Search for the biaxial strain in the (010) plane that brings the strain normal to the plane of GaIn3Te2Se2 (F222) to 0.58 %, within 0.10 %, using MACE-MPA-0 calculations in MACE. Calculations are limited to the settings -1.5, -0.75, +0.75 and +1.5 %.

Began at +0.75 % and got −0.53 %.

The result is too low, and a crystal that is stretched in a plane usually gets thinner across it. Moved to −0.75 % accordingly, which gives 0.54 %.

Inside the tolerance, so search finished. Total: two runs.